## MgSiO3 (Cm): dependence of the strain normal to the plane on biaxial strain in the (100) plane

Target: a strain normal to the plane of 2.25 % (tolerance 0.40 %) for MgSiO3 (Cm), adjusted through the biaxial strain in the (100) plane. Method: PBEsol, VASP. Calculations are available only at -1.5, -0.75, +0.75 and +1.5 %.

The first run, at +0.75 %, gives −1.65 %.

It is known that a crystal that is stretched in a plane usually gets thinner across it. As the value so far is too low, the next run used −1.5 % and yielded 4.66 %.

From a straight line through the previous two runs, the target is expected at about −0.64 %. The next run was therefore made at −0.75 % and gives 2.40 %.

The run at −0.75 % gives 2.40 %, which meets the target of 2.25 %. The search required three runs.